## Control of the lattice parameter a of MnCdTe2 (P312) by share of Cd replaced by Zn

Using VASP 6.6.1 with PBE, we search for the share of Cd replaced by Zn that brings the lattice parameter a of MnCdTe2 (P312) to 7.32 Å within 0.02 Å. The accessible settings are restricted to 0, 33.3, 66.7 and 100 %.

At 0 %, the result is 7.37 Å. The opening run at an extreme setting came out too high, which leaves settings on one side only. At 33.3 %, the value is 7.29 Å. Between the adjacent settings 0 % and 33.3 %, the result crosses the target of 7.32 Å without either falling within tolerance. 33.3 % is closest, with 7.29 Å. Linear interpolation gives about 21 %.